### Which strain along [1-100] under uniaxial stress gives GePb2C (P6_3mc) the density we want?

We want to know at which strain along [1-100] under uniaxial stress the density of GePb2C (P6_3mc) comes to 7.89 g/cm³, allowing 0.01 g/cm³ either way. PBE calculations in VASP will tell us. The available runs cover 0, +1.2, +2.4 and +3.6 %, and no other settings.

The calculation at 0 % comes out at 7.98 g/cm³. The current value is too high. We know that stretching a crystal usually lowers its density. That points to +2.4 % as the next setting, and it gives 7.92 g/cm³. Fitting a straight line through the last two runs gives about +3.6 % for the target. The next run is therefore at +3.6 %, the nearest available setting, and gives 7.89 g/cm³. This is within the tolerance, so the search ends here.